### Search among films with (11-20) faces by ionisation energy

Calculations with RPBE in VASP, done for one candidate at a time, are used to find which of 11 films with (11-20) faces has an ionisation energy of 4.240 eV, within 0.050 eV. All calculations use structures relaxed beforehand with PBE. From earlier calculations, the band gap of every candidate is already known, as listed below.

```
candidate         crystal structure                   film  band gap (eV)
InBP2(11-20)                    R3m                  7.4 Å           0.63
YScIn2N4(11-20)                   –  7 Å, Y at the surface           1.19
GaAs(11-20)                wurtzite                 10.1 Å           1.18
Cd2TeSe(11-20)                 P3m1                  9.1 Å           1.55
AlInO3(11-20)                   R3c                 10.4 Å           1.83
GeSn2C(11-20)                   R3m                  6.0 Å           0.19
SiGe2Pb(11-20)                  R3m                  4.2 Å           0.43
GaInSbAs(11-20)                 R3m                  8.8 Å           0.76
Ge3Sn(11-20)                    R3m       10.6 Å, H-capped           0.48
Ga2InAs2P(11-20)               P3m1                 10.3 Å           1.02
GeTe(11-20)                     R3m                 12.7 Å           0.68
```

For films with (11-20) faces, earlier results point to a trend: a larger band gap mostly comes with a higher ionisation energy. The choice of candidates follows it.

For GaInSbAs(11-20), the first candidate, the result is 4.655 eV.

The next candidate, SiGe2Pb(11-20), has a smaller band gap (0.43 eV), as the last result was too high. It gives 4.628 eV.

This is too high, so a crystal with a smaller band gap comes next: GeSn2C(11-20), whose band gap is 0.19 eV. It gives 4.253 eV.

The target of 4.240 eV is met within the tolerance by this crystal, and no further candidates are needed.